The strain along [110] under uniaxial stress at which MnGaCo2 (Heusler) reaches a desired uniaxial stress

To find where the uniaxial stress of MnGaCo2 (Heusler) comes to -3.7 GPa, within 0.4 GPa, we vary the strain along [110] under uniaxial stress and calculate each setting with MACE-MPA-0 in MACE 0.3.16. Only the settings -1.5, -0.75, +0.75 and +1.5 % are available for calculation.

Starting at +0.75 %, we get 1.8 GPa.

So far the result is too high, and physics points the way: more stretching needs more tensile stress. The search therefore tries -1.5 % and obtains -3.5 GPa.

The value falls inside the tolerance around the target, which ends the search after two runs.